Out of 11 crystals that contain magnesium, we want the one with a volume per atom of 11.575 Å³, give or take 0.500 Å³. Each candidate gets its own PET-OMAD-S run in UPET 0.3.1. For each candidate we already know the mean atomic mass. Here it is:

```
candidate        structure  mean atomic mass (u)
Cs4Mg2SbAsI2            Cm                103.07
Y3Mg2Tl              P-3m1                 86.62
Mg3Sb           Cu3Au type                 48.67
Mg8GeSn3             Pm-3m                 51.93
MgCl2               rutile                 31.74
Mg4GePb             P4/mmm                 62.84
MgSnTeSe            P4/mmm                 87.40
Mg2Pb         antifluorite                 85.27
CaMg2BiN            P4/mmm                 62.34
MgZnF4              I4_1md                 27.61
MgCd3O4              P-4m2                 53.19
```

Earlier results for crystals that contain magnesium show a pattern. Those with a higher mean atomic mass mostly have a larger volume per atom. We use that to pick the next candidate.

We start with CaMg2BiN. Its volume per atom comes out at 18.906 Å³. Too high. So next we want a lower mean atomic mass. That's Mg3Sb, at 48.67 u. It gives 22.421 Å³. With Mg3Sb we drifted away from the target. So there's more to it than the mean atomic mass. Let's continue. As the last result is too high, we move to MgZnF4, whose mean atomic mass is lower at 27.61 u, and obtain 11.316 Å³. That is close enough to 11.575 Å³. We are done after three runs.